**Finding the biaxial strain in its plane that gives InBiTeSe2 (single layer) the band gap we want**

Which biaxial strain in its plane gives InBiTeSe2 (single layer) a band gap of 0.837 eV, to within 0.005 eV? We find out by calculating with PBEsol in FLEUR MaX-R8.1. We can only run calculations at -1, -0.5, 0, +0.5 and +1 %, so those are the settings we have to work with.

At 0 %, our first calculation gives 0.851 eV.

We need a lower value but can't tell the direction from one run, so we check +0.5 %. It gives 0.868 eV.

If we draw a straight line through the last two points, it reaches the target near −0.41 %. We run the closest available setting, −0.5 %, and get 0.837 eV.

We now hit 0.837 eV within the tolerance, which finishes the search after three runs.

Below, the runs appear in the order we made them, each one as described above.

\begin{tabular}{lr}
\hline
strain (\%) & band gap (eV) \\
\hline
0 & 0.851 \\
0.5 & 0.868 \\
-0.5 & 0.837 \\
\hline
\end{tabular}